# Looking through crystals of four elements for a given volume per atom

The goal is a volume per atom of 14.66 Å³, within 0.70 Å³, found among 11 crystals of four elements. The volume per atom of each candidate is calculated in turn with PBE in VASP 6.6.1. The mean atomic mass of each candidate is known in advance and listed here.

```
candidate,mean atomic mass (u)
PtIr2RuSi8 (Pmm2),75
GaInAg2Te4 (Aem2),114
SrHfFe2O6 (R3),47
MnCdPb2O4 (P4/mmm),81
HoMn4Al6Fe2 (Immm),51
Ga2In2As3P (R3m),78
Ga4In2As3N3 (P3m1),65
DyBi2ClO4 (P4/mmm),85
Fe2Ni2SiP (Pmc2_1),48
LiGaAsCl (I2_12_12_1),47
Pb4TeSeS2 (R3m),137
```

We can use a trend seen before in crystals of four elements: a higher mean atomic mass mostly comes with a larger volume per atom. It points to the next candidate. For PtIr2RuSi8, the first candidate, the calculation gives 15.67 Å³. The result is too high. We move to Ga4In2As3N3, whose mean atomic mass is lower at 65 u, and get 17.68 Å³. This time the mean atomic mass misled, and the result for Ga4In2As3N3 moved away from the target. The search goes on. Since the result is too high, we turn to HoMn4Al6Fe2, which has a lower mean atomic mass (51 u). It gives 14.35 Å³. That fits the target of 14.66 Å³. The crystal is found after three runs.